Among crystals that contain carbon, a crystal with the right formation energy

One of 12 crystals that contain carbon is wanted with a formation energy of -0.87 eV/atom, within 0.05 eV/atom. Candidates are calculated one at a time with PBEsol, using GPAW 26.7.0.

What earlier calculations tell us about the volume per atom of the candidates is summarised in this table.

```
candidate	structure	volume per atom (Å³)
Ta2W4C5N	Cm	10.541
V2GeC	P6_3/mmc	11.619
TaVSiC	R3m	12.676
Ta2VC3	P-6	10.964
TaVCN	R3m	9.862
Ta3CN2	Amm2	11.483
Si6GeSn4C	C2	22.415
Si3Ge3C	Cm	18.015
Sb2CS	P6_3/mmc	18.392
Pt2GeCO2	Pc	12.579
Ti2InC	P6_3/mmc	14.639
Ti3SiC2	P6_3/mmc	11.776
```

For crystals that contain carbon, previous calculations show that those with a larger volume per atom usually also have a higher formation energy, and the search makes use of this trend.

The search starts with Ta2W4C5N, which gives -0.36 eV/atom. The value lies above the target. A smaller volume per atom is needed, and TaVCN, with 9.862 Å³, gives -0.86 eV/atom. This is within the tolerance of the target value, so this crystal is the answer.